Goal: a work function of 3.197 eV (within 0.010 eV) for HfTiN (Cmmm), to be reached by adjusting the thickness of a film with (010) faces. All runs used AM05 in SIESTA 5.4.2. Before these runs, the structures had been relaxed using r2SCAN. The runs were limited to 3.7, 7.5, 11.2 and 14.9 Å. No other settings were possible.

A first calculation at 14.9 Å gave 2.992 eV. The result of the first run, made at an end of the range of settings, was too low. That left only the settings on one side. 11.2 Å was tried next and gave 2.993 eV. Since the last step had not gone far enough, the next run went further, to 7.5 Å, and gave 3.000 eV. The change went toward the target but did not reach it. A run further on, at 3.7 Å, gave 3.191 eV. That met the target within the tolerance. The search was closed after four runs.